The task is to find which of 12 crystals that contain magnesium has a band gap of 1.87 eV, within 0.10 eV. The band gap is calculated with G0W0@PBE in ABINIT 10.8.3, one candidate at a time. A word on the structures: they were relaxed with PBE before the calculations reported here.

The following table lists the known mean atomic mass of every candidate.

```
candidate     structure  mean atomic mass (u)
CaMgAsBr           Pmm2                  54.8
Rb2Mg2BiSb         P4mm                  91.7
Mg3TeSeS           P3m1                  51.9
MgTe           wurtzite                  76.0
CaMgAsI            Pmm2                  66.6
K2Mg2BiSb          P4mm                  76.3
CaMg2Sb2          P-3m1                  66.4
CaMg2Bi2          P-3m1                 101.3
MgZnTe2           P-4m2                  86.2
MgZnCdS3           P3m1                  49.7
MgS           rock salt                  28.2
MgTe        zinc blende                  76.0
```

Earlier results for crystals that contain magnesium show that those with a higher mean atomic mass mostly have a smaller band gap. This guides the choice of the next candidate. First we calculate Mg3TeSeS, which gives 2.58 eV. This is too high, so the next candidate should have a higher mean atomic mass: CaMg2Sb2, with a mean atomic mass of 66.4 u. It gives 1.53 eV. This is too low, so the next candidate should have a lower mean atomic mass: CaMgAsBr, with a mean atomic mass of 54.8 u. It gives 1.90 eV. This crystal satisfies the search, which ends here after three runs.